**A crystal with the target band gap among crystals of space group P-6m2**

Which of these 11 crystals of space group P-6m2 has a band gap of 1.313 eV, within 0.090 eV? I answered this with HSEsol calculations in VASP, one candidate after another. The crystal structures were relaxed beforehand with PBE, not with the method used here.

The candidates and their mean atomic masses, which are already known:

| candidate | mean atomic mass (u) |
|---|---|
| Y2Te2O | 89.8 |
| Sc2ZrS2N2 | 39.0 |
| Y2ScAlO6 | 34.6 |
| Y2Te2Se | 102.4 |
| Y2Te2S | 93.0 |
| Fe2PI | 67.4 |
| Sc3GaN4 | 32.6 |
| Ni2PI | 68.8 |
| ScGa3N4 | 38.8 |
| ScAlBi2O6 | 58.6 |
| SiSn | 73.4 |

For crystals of space group P-6m2, earlier results suggest that the band gap is mostly smaller when the mean atomic mass is higher. I pick the next candidate with this in mind.

For Y2ScAlO6, the first candidate, I get 4.772 eV. The result is too high. Next is Y2Te2Se, whose mean atomic mass is higher at 102.4 u, and it gives 1.294 eV. The result is close enough to 1.313 eV, which makes this the crystal I was after.